The task: among 12 crystals that contain vanadium, find one with a maximum zone-centre phonon frequency without LO shift of 822 cm⁻¹, within 20 cm⁻¹. Each candidate takes a PET-OMat-S calculation in UPET 0.3.1, run one after another. From earlier calculations we already know the mean nearest-neighbour distance for each candidate:

\begin{tabular}{lr}
\hline
candidate & mean nearest-neighbour distance (Å) \\
\hline
TiVWC2 (R3m) & 2.0993 \\
TiVSi4 (P2/c) & 2.4931 \\
YV3Mn3Ge6 (P6mm) & 2.5704 \\
HfV2SiO8 (I-4) & 1.7960 \\
V2Co3Cu3 (C2/m) & 2.4386 \\
VCrCd2Pt2 (R3m) & 2.6041 \\
V2S5 (C2/c) & 2.1896 \\
ScVAs2 (R-3m) & 2.5905 \\
VN (WC type) & 2.0632 \\
TiVMnRu (P4mm) & 2.5531 \\
Ti2VMoSi4 (Pmm2) & 2.5695 \\
Ca2VSnO6 (P4/mmm) & 2.0905 \\
\hline
\end{tabular}

Among crystals that contain vanadium, a larger mean nearest-neighbour distance mostly goes with a lower maximum zone-centre phonon frequency without LO shift, according to earlier results. This helps us choose.

Starting with TiVWC2, we get a maximum zone-centre phonon frequency without LO shift of 674 cm⁻¹.

The result is below the target, so we move to a smaller mean nearest-neighbour distance. The crystal HfV2SiO8, at 1.7960 Å, gives 812 cm⁻¹.

That is close enough to the target of 822 cm⁻¹, so this crystal is the answer.